## Finding the biaxial strain in the (010) plane that gives ZrNiSi2 (Pmn2_1) its target mean nearest-neighbour distance

We want the biaxial strain in the (010) plane at which the mean nearest-neighbour distance of ZrNiSi2 (Pmn2_1) comes to 2.442 Å, give or take 0.001 Å. Calculations with PBEsol in VASP should tell us. The choice is restricted to the settings we can actually run, which are -1.5, -1, -0.5 and 0 %.

The first run, at -1 %, gives 2.433 Å. So far the result is too low. We know that stretching a crystal usually moves its atoms apart, so that points to -0.5 % as the next setting. It gives 2.438 Å. The straight line through the two most recent runs hits the target around -0.10 %. At 0 %, the nearest available setting, we get 2.442 Å. The search ends here, since this is within the tolerance. Total: three runs.

To keep things easy to follow, all runs so far are collected below in the order they were done.

```
strain (%)  mean nearest-neighbour distance (Å)
-1                                        2.433
-0.5                                      2.438
0                                         2.442
```